Setting the mean nearest-neighbour distance of AlCuSb4Te8 (C2/m) by adjustment of the strain along [010] under uniaxial stress

The question is at which strain along [010] under uniaxial stress the mean nearest-neighbour distance of AlCuSb4Te8 (C2/m) reaches 2.9084 Å, to within 0.0002 Å. Calculations with VASP at the rev-vdW-DF2 level are used to answer it. Calculations are, however, available only at -2, -1, 0, +1 and +2 %, so the answer must be drawn from these settings alone.

At 0 %, the calculation yields 2.9061 Å. This is too low, and a single run does not show in which direction to proceed, so a second run is made at -2 %. It gives 2.9089 Å.

Between -2 % and 0 % the target must be crossed, and so -1 % is chosen next. The result is 2.9084 Å. This falls within the tolerance, and the search concludes after three runs.